We search 11 crystals that contain antimony for a maximum zone-centre phonon frequency without LO shift of 422 cm⁻¹ within 7 cm⁻¹, running PBEsol in the unnamed plane-wave code on one candidate after another.

The following table gives the bulk modulus of the candidates, taken from earlier calculations.

```
candidate    structure  bulk modulus (GPa)
LiYRhSb          F-43m                 107
Al6SbAsP4         C222                  77
Sn3Sb            I-42d                  57
GaIn5Sb6          P3m1                  43
AlIn6Sb7            R3                  43
AlGaInSb3           Cm                  49
Al2SbAs         P4/mmm                  75
Ga6SbAsP4         C222                  75
Ga2In5Sb7          R3m                  44
InSb       zinc blende                  43
LiLuRhSb         F-43m                 113
```

Among crystals that contain antimony, those with a higher bulk modulus mostly have a higher maximum zone-centre phonon frequency without LO shift, according to earlier results. We use this to choose the next candidate.

1. The first candidate is AlIn6Sb7, with a maximum zone-centre phonon frequency without LO shift of 288 cm⁻¹.
2. The value undershoots, so we select Al6SbAsP4, whose bulk modulus of 77 GPa is higher. This gives 423 cm⁻¹.

That result matches the target within the tolerance, and this crystal is the one the search looks for.